The biaxial strain in the (001) plane that gives Sn (diamond) a chosen density

Calculations with PBEsol, run in VASP 6.6.1, were used to find the biaxial strain in the (001) plane that brings the density of Sn (diamond) to 5.665 g/cm³, allowing a deviation of 0.005 g/cm³. For this question the available runs cover -1, -0.5, 0, +0.5 and +1 % only.

The opening run is made at 0 % and comes out at 5.639 g/cm³. Given that stretching a crystal usually lowers its density, a result that is too low calls for a move toward -0.5 %. The run there gives 5.666 g/cm³. This meets the target of 5.665 g/cm³ within the tolerance, and the search is complete. By interpolation, a setting of about -0.481 % would give exactly 5.665 g/cm³.